At which share of K replaced by Rb does the Debye temperature of KBr (rock salt) come to 154 K, within 2 K? This question is answered here with PBEsol calculations in Quantum ESPRESSO. Only the settings 0, 25, 50, 75 and 100 % were available for the runs.

At 100 %, the first calculation gives 138 K.

A value below the target was obtained in the first run, which used a setting at one end of the range. The search is therefore continued on the one remaining side, with 50 %. The result is 153 K.

Since this result lies within the tolerance, the search was complete after two runs.